### Determination of the strain along a shortest lattice vector under uniaxial stress at which Ga4TeSeS2 (single layer) attains a specified band gap

The aim is a band gap of 1.378 eV (tolerance 0.007 eV) for Ga4TeSeS2 (single layer), to be reached by adjusting the strain along a shortest lattice vector under uniaxial stress. All runs are carried out with VASP 6.6.1 at the PBEsol level. The available settings are restricted to -1.5, -0.75, 0, +0.75 and +1.5 %.

The initial run is carried out at 0 % and gives 1.479 eV. This is too high. Since one run does not show which direction to take, a second run is made at -1.5 %, giving 1.381 eV. With this result inside the tolerance, the search is complete after two runs.